This example asks at which strain along [001] under uniaxial stress the volume per atom of Si2GeO6 (C222) equals 14.927 Å³, to within 0.004 Å³. We answer it by calculations in UPET 0.3.1 with PET-OMat-S. Calculations are available only at the following settings: -2, -1, 0, +1 and +2 %.

We start at 0 % and obtain 14.891 Å³. The value so far is too low. Since stretching a crystal usually gives it more volume, the next setting should lie on the side this indicates, so we try +1 %. It gives 14.912 Å³. A linear estimate from the last two runs puts the target at about +1.7 %. The nearest setting we can use is +2 %, and it gives 14.930 Å³. With 14.930 Å³ at +2 %, the target of 14.927 Å³ is reached, after three runs in all.